At which pressure does the lattice parameter a of In2B3As2N3 (R3m) reach 2.992 Å, within 0.002 Å? This question is answered by calculations with r2SCAN+rVV10 in the unnamed plane-wave code. Runs are available at 0, 1.5, 3, 4.5 and 6 GPa and at no other settings.

A first calculation is made at 0 GPa. The result is 3.010 Å. Because the current value is too high and pressure usually shortens the lattice parameters, the setting is moved accordingly. The run at 1.5 GPa gives 2.997 Å. The direction is correct, yet the step was too small. We proceed to 3 GPa and obtain 2.985 Å. Although the target of 2.992 Å lies between the results for 1.5 GPa and 3 GPa, which are adjacent among the available settings, neither is close enough. Setting 1.5 GPa comes closest, with 2.997 Å. Interpolating linearly, the target would be reached at about 2.1 GPa.